This search looks among 11 crystals of space group P3m1 for one whose degree of spin polarisation near the Fermi level equals 51.8 %, within 3.0 %. Candidates are calculated one after the other with LDA in GPAW 26.7.0.

The mean atomic mass of each candidate is already known and is listed below.

| candidate | mean atomic mass (u) |
|---|---|
| HfTiVO6 | 41.5 |
| CoNiCu | 60.4 |
| TaNbCrC3 | 60.3 |
| CaMn2AsP | 51.2 |
| FeGe2Te2Se | 89.2 |
| NbVTeS3 | 61.3 |
| NiCu | 61.1 |
| HfTiNbO6 | 46.1 |
| CoIrRu | 117.4 |
| LaMn2BiSb | 115.9 |
| MnSiSb2 | 81.6 |

Previous results for crystals of space group P3m1 point to a common trend, in which candidates with a higher mean atomic mass mostly have a lower degree of spin polarisation near the Fermi level. This trend is used to pick the next candidate.

For the first candidate, HfTiNbO6, the calculation gives 79.5 %. To bring the value down, the next candidate should have a higher mean atomic mass. The choice is NbVTeS3, at 61.3 u, which gives 0.6 %. The last two results, joined by a straight line, meet the target at a mean atomic mass of about 51.4 u. Of the remaining crystals, CaMn2AsP (51.2 u) is closest. It gives 14.8 %. At this point the workflow stops. The rule used to choose candidates, together with the results gathered, places the wanted mean atomic mass between 46.1 u and 51.2 u. None of the candidates not yet computed has a value in that interval, so no further run is started. The nearest result was that of HfTiNbO6, 79.5 %.